The question now is at which biaxial strain in the (0001) plane the band gap of HfSnO3 (R-3) reaches 2.665 eV, to within 0.030 eV. I answer it with r2SCAN+rVV10 calculations in VASP 6.6.1. For this question I work with the settings -3, -1.5, 0, +1.5 and +3 % only, because those are the ones at which a run can be done.

At 0 % I obtain 2.408 eV.

So far the result is too low, but one point alone does not show the direction. At -3 % I obtain 2.088 eV.

Drawing a straight line through the last two results, I expect the target near +2.4 %. I take the closest available setting, +3 %, and get 2.648 eV.

That meets the target 2.665 eV within the tolerance, and I stop.